# Finding the biaxial strain in the (001) plane that gives YAl3O6 (C2/m) a chosen density

In this search, the setting that changes is the biaxial strain in the (001) plane, and the goal is a density of 3.71 g/cm³ for YAl3O6 (C2/m), within 0.01 g/cm³. All runs use PBE in VASP 6.6.1. The calculations can only be carried out at a fixed set of settings, namely -1.5, -0.75, 0, +0.75 and +1.5 %.

A first calculation at 0 % yields 3.78 g/cm³. It is known that stretching a crystal usually lowers its density. Because the result obtained so far is too high, the next run uses +1.5 %, and it yields 3.71 g/cm³. The target of 3.71 g/cm³ has now been reached closely enough, and the search finishes after two runs.